### Screening crystals of space group Pm that contain nitrogen for a target minimum direct gap

This workflow searches 14 crystals of space group Pm that contain nitrogen for a minimum direct gap of 2.96 eV, accepting results within 0.09 eV. Each candidate is calculated in turn with r2SCAN in VASP. These calculations start from structures that had already been relaxed with PBEsol. The candidates, with their known values of mean atomic mass, are as follows.

```
candidate,mean atomic mass (u)
HfSiGeN4,47.9
Al2GaInN4,36.8
ZrSiGeN4,35.4
TiSiGeN4,29.2
ZrZnAl2N4,33.3
ZrSi5N8,24.6
Y3Sc2B3N8,31.3
Zr3Si3N8,33.6
GaIn2N3,56.9
AlGa2BN4,29.2
SiGeSnN4,39.4
Li2SeC2SN2,22.1
Al6GaInN8,28.7
Si5PbN8,32.8
```

Among crystals of space group Pm that contain nitrogen, a higher mean atomic mass has mostly gone with a smaller minimum direct gap in earlier results. The search uses this to decide which candidate to try.

The first candidate is Al2GaInN4, with a calculated minimum direct gap of 2.32 eV. The result lies below the target. We therefore move to a lower mean atomic mass and try Y3Sc2B3N8 (31.3 u), which gives 1.17 eV. The rule of thumb fails for Y3Sc2B3N8, whose result lies further from the target. The mean atomic mass alone does not decide the outcome, and the search carries on. Since the value is too low, Li2SeC2SN2 is tried next because of its lower mean atomic mass of 22.1 u. Its result is 4.53 eV. From the last two results, a linear estimate places the target at about 26.4 u in mean atomic mass. Among those left, ZrSi5N8 is nearest, with 24.6 u, and returns 3.20 eV. The last two results, joined by a straight line, indicate a mean atomic mass of around 25.1 u. The closest candidate still available is Al6GaInN8 (28.7 u). Its result is 3.00 eV. As this falls within the tolerance, the search ends with this crystal after five runs.